Here's the question. We have 12 crystals that contain tin. Which one has a minimum direct gap of 2.8 eV, within 0.1 eV? We calculate the minimum direct gap with r2SCAN in GPAW, one candidate at a time.

Earlier calculations gave the formation energy for every candidate. The table lists them.

| candidate | structure | formation energy (eV/atom) |
|---|---|---|
| Li2CdSnS4 | I-42m | −1.0288 |
| Si14GeSn | P-42m | 0.0414 |
| MnSnO3 | R-3 | −1.8635 |
| SnC3 | P-4m2 | 1.4651 |
| Ge2SnN4 | P2_1/m | 0.0027 |
| HfGe2Sn | R3m | 0.2079 |
| Si3Sn2 | C2/m | 0.1141 |
| Ba3Ti2SnO9 | Cmmm | −3.0614 |
| SnPb3Te2Se2 | C2/m | −0.5041 |
| Zr3Sn3N8 | R3 | −0.6834 |
| Be2GeSnAs4 | I-4 | −0.2482 |
| SnO2 | rutile | −1.8874 |

Earlier results for crystals that contain tin show a pattern. Those with a higher formation energy mostly have a smaller minimum direct gap. We use that to pick the next candidate. First candidate: SnPb3Te2Se2. Result: 0.5 eV. Below target. Next is Ba3Ti2SnO9, whose formation energy is lower, at −3.0614 eV/atom. We get 2.8 eV. That is within the tolerance of the target. So we have found it, after two runs.